The question is which of 11 crystals that contain oxygen reaches a mean nearest-neighbour distance of 2.3145 Å, within 0.0090 Å. Candidates are calculated one after another using r2SCAN in VASP. Candidates with their known mean atomic mass:

```
candidate  structure  mean atomic mass (u)
SrSnO3          R-3c                    51
BaTiPb2O6       P4mm                    70
Ta3NbO10        Pmm2                    57
LuYAl2O6      P4/mmm                    41
KCoO2           R-3m                    33
Ag2O       CdI2 type                    77
BaTi2PbO6     P4/mmm                    54
CaGeO3          Pnma                    32
AlInO3           R-3                    38
ZrHf2SiO8       Cmm2                    50
ZrSiO4        P4/nbm                    31
```

In crystals that contain oxygen, mean atomic mass is a useful guide, since earlier results mostly pair a higher mean atomic mass with a larger mean nearest-neighbour distance.

The search begins with BaTi2PbO6, whose mean nearest-neighbour distance is 2.1359 Å.

Since the value is too low, BaTiPb2O6 is tried next for its higher mean atomic mass of 70 u. It gives 2.1240 Å.

BaTiPb2O6 breaks the rule of thumb: its result lies further from the target. The mean atomic mass does not settle everything, and the search continues. To raise the result, the next crystal has a higher mean atomic mass: Ag2O, at 77 u. Its calculation gives 2.3140 Å.

Close enough to 2.3145 Å, so this crystal is the one looked for.